My question here is simple: what biaxial strain in the (10-10) plane brings the maximum zone-centre phonon frequency without LO shift of LiPd (WC type) to 432.1 cm⁻¹, give or take 4.0 cm⁻¹? To find out, I ran PET-OMAD-S calculations in UPET 0.3.1. The settings available to me were limited to -1.5, 0, +1.5 and +3 %.

I began with +1.5 %, which gives 391.9 cm⁻¹. Too low, but a single run does not show which way the value moves. A second run at 0 % gives 411.0 cm⁻¹.

Fitting a straight line to the last two runs points to about -1.7 %. The nearest setting, -1.5 %, gives 431.3 cm⁻¹. That is close enough to the target of 432.1 cm⁻¹, so the search ends after three runs.